### A search among crystals of four elements for a chosen elastic constant C13

I sought, among 12 crystals of four elements, a crystal with an elastic constant C13 of 82 GPa within 2 GPa. The elastic constant C13 was computed with CHGNet 0.3.0 in the chgnet package, one candidate at a time. The following table summarises the volume per atom of each candidate, taken from calculations carried out earlier.

| candidate | structure | volume per atom (Å³) |
|---|---|---|
| KLaSn2O6 | P4/mmm | 13.905 |
| Sr2TiCoO6 | P4/mmm | 11.849 |
| La2NiHgO6 | R-3 | 13.222 |
| Ba2BiSbO6 | P4/mmm | 16.654 |
| BaSnSO2 | P4/mmm | 18.568 |
| InAg2SbO5 | P4mm | 15.061 |
| La2ScFeO6 | P4/mmm | 12.960 |
| MgZn4CdO6 | P3m1 | 13.110 |
| WSi3Pb3O12 | R3 | 17.147 |
| Cs3ScV2O8 | P-3m1 | 18.831 |
| MgCd2HgO4 | R3m | 16.279 |
| Sr3CoIrO6 | R-3c | 13.902 |

My choice is guided by earlier results for crystals of four elements, in which those with a larger volume per atom mostly show a lower elastic constant C13.

The first candidate is Cs3ScV2O8, with an elastic constant C13 of 23 GPa.

Since the value falls short of the target, the next candidate should have a smaller volume per atom. I chose La2ScFeO6 (12.960 Å³) and obtained 105 GPa.

The straight line through the previous two points meets the target at a volume per atom near 14.607 Å³. I chose InAg2SbO5, at 15.061 Å³, as the nearest remaining candidate and found 53 GPa.

On a linear estimate, the target corresponds to a volume per atom of about 13.889 Å³. Among the candidates not yet tried, Sr3CoIrO6 is closest with 13.902 Å³. Its result is 64 GPa.

The result is below the target. Moving to a smaller volume per atom, I took MgZn4CdO6, at 13.110 Å³, which gives 81 GPa.

With this, I have found the crystal sought. The search took five runs.